At which biaxial strain in its plane does the minimum direct gap of ZnCdCl4 (single layer) reach 3.912 eV, within 0.010 eV? Calculations with PW91 in Quantum ESPRESSO should answer this. All structures had been relaxed with PBE before these calculations. The available settings are 0, +0.5, +1 and +2 %, and no others.

Run one is at +0.5 % and yields 3.976 eV. That is too high. One run alone does not tell which way to go, so the next is at +1 %. It gives 3.949 eV. A straight line through the last two runs reaches the target at about +1.69 %. The nearest available setting is +2 %, which gives 3.890 eV. No setting meets the target. +1 % and +2 % are neighbours, and 3.912 eV lies between their results, but neither is within the tolerance. The closest is +2 %, at 3.890 eV. A straight line between the two reaches 3.912 eV at about +1.63 %.

Every calculation mentioned above appears below, in running order.

| strain (%) | minimum direct gap (eV) |
|---|---|
| 0.5 | 3.976 |
| 1 | 3.949 |
| 2 | 3.890 |